**The minimum direct gap of Zr2HfO6 (P-3m1) as a function of pressure**

This section follows a search for the pressure at which the minimum direct gap of Zr2HfO6 (P-3m1) equals 5.090 eV within 0.007 eV, using G0W0@PBE in VASP 6.6.1. The atomic positions and cell shapes had already been relaxed with PBE before the present calculations. It is worth keeping in mind that the runs are limited to a fixed set of settings, namely 0, 2, 4 and 8 GPa.

The search begins at 0 GPa, where the value is 5.055 eV.

Since the first run, made at the end of the range, gave a value that was too low, every setting that could raise it lies on the same side. We take 2 GPa next and find 5.088 eV.

This result is close enough to the target of 5.090 eV, and the search stops after two runs.